### A crystal with a set Debye temperature among crystals that contain nitrogen

Search over 15 crystals that contain nitrogen. Target Debye temperature: 425.0 K within 20.0 K. Each candidate is a separate CHGNet 0.3.0 calculation in the chgnet package.

The table lists the mean atomic mass of all candidates, known beforehand.

| candidate | mean atomic mass (u) |
|---|---|
| VN (rock salt) | 32.47 |
| Sc2AlN3 (Immm) | 26.49 |
| InAlN2 (Pmn2_1) | 42.45 |
| Y2AlN3 (Immm) | 41.14 |
| AlN (wurtzite) | 20.49 |
| LaN (rock salt) | 76.46 |
| ZrN (rock salt) | 52.62 |
| AlGaIn2N4 (Pm) | 47.80 |
| Hf4C3N (Pm-3m) | 95.50 |
| NbN (WC type) | 53.46 |
| ZnSnN2 (P3m1) | 53.03 |
| TaN (rock salt) | 97.48 |
| ScIn3N4 (R3m) | 55.68 |
| Y3InN4 (Cmmm) | 54.70 |
| HfN (rock salt) | 96.25 |

The search relies on earlier results for crystals that contain nitrogen. In these, the Debye temperature is mostly lower where the mean atomic mass is higher. Candidate 1 is ZrN. The calculated Debye temperature is 379.4 K. Too low. So the next pick has a lower mean atomic mass. InAlN2, with 42.45 u, gives 440.7 K. The target was 425.0 K. This crystal meets it. No further candidates are needed.